The maximum zone-centre phonon frequency without LO shift of 9 crystals of space group R3m that contain iodine is calculated one by one with PBEsol in GPAW until one comes to 348.32 cm⁻¹ within 8.00 cm⁻¹. Earlier calculations provide the mean nearest-neighbour distance for all candidates, as shown here.

<table>
<tr><th>candidate</th><th>mean nearest-neighbour distance (Å)</th></tr>
<tr><td>Cd2AsI</td><td>2.66</td></tr>
<tr><td>CsIO3</td><td>2.12</td></tr>
<tr><td>Mg2AsI</td><td>2.61</td></tr>
<tr><td>Li2IBr</td><td>2.58</td></tr>
<tr><td>LiAuI2</td><td>2.75</td></tr>
<tr><td>CuAuI2</td><td>2.62</td></tr>
<tr><td>Cd2PI</td><td>2.59</td></tr>
<tr><td>Ag2IBr</td><td>2.70</td></tr>
<tr><td>Ni2AsI</td><td>2.30</td></tr>
</table>

The candidates are crystals of space group R3m that contain iodine. Earlier results for crystals of space group R3m that contain iodine indicate that a larger mean nearest-neighbour distance mostly comes with a lower maximum zone-centre phonon frequency without LO shift, and this guides which candidate is tried.

1. The search begins with Cd2PI, whose maximum zone-centre phonon frequency without LO shift comes out at 298.70 cm⁻¹.
2. Too low: the search moves to a smaller mean nearest-neighbour distance, choosing Li2IBr (2.58 Å). The result is 352.97 cm⁻¹.

This crystal is the one that was looked for. No further candidates are checked.